Finding a target maximum zone-centre phonon frequency without LO shift among crystals that contain tantalum

Question: which of 12 crystals that contain tantalum has a maximum zone-centre phonon frequency without LO shift of 672.0 cm⁻¹, within 20.0 cm⁻¹? Maximum zone-centre phonon frequency without LO shift was calculated one candidate at a time with SevenNet-0 in SevenNet 0.13.0. The table lists the volume per atom for each candidate, from previous calculations.

\begin{tabular}{lrr}
\hline
candidate & structure & volume per atom (Å³) \\
\hline
LaTaSn2O6 & R-3 & 15.9 \\
LiTaO2 & P6\_3/mmc & 9.8 \\
LuTaO4 & P-4m2 & 11.2 \\
Ti3TaAl6Ni2 & P2/m & 15.0 \\
Ta2NbN3 & Amm2 & 11.0 \\
TaZnO3 & cubic perovskite & 12.8 \\
Ta2Mo3 & I4/mmm & 16.8 \\
TaW3Mo3 & Cm & 16.4 \\
TaW6 & Fmmm & 16.5 \\
Sr2TaSbO6 & I4/m & 14.7 \\
YTaO4 & I4\_1md & 13.6 \\
TaC & rock salt & 11.3 \\
\hline
\end{tabular}

For crystals that contain tantalum, previous results show a trend: larger volume per atom, mostly lower maximum zone-centre phonon frequency without LO shift. The choice of candidates follows it.

Starting with YTaO4, the maximum zone-centre phonon frequency without LO shift comes out as 776.8 cm⁻¹. That is above target. Next is Sr2TaSbO6, with a larger volume per atom of 14.7 Å³. Result: 719.1 cm⁻¹. Fitting a line through the last two results gives a volume per atom of roughly 15.6 Å³. Of the remaining crystals, LaTaSn2O6 comes closest with 15.9 Å³, and gives 674.9 cm⁻¹. Within tolerance: LaTaSn2O6 gives 674.9 cm⁻¹. Total: three runs.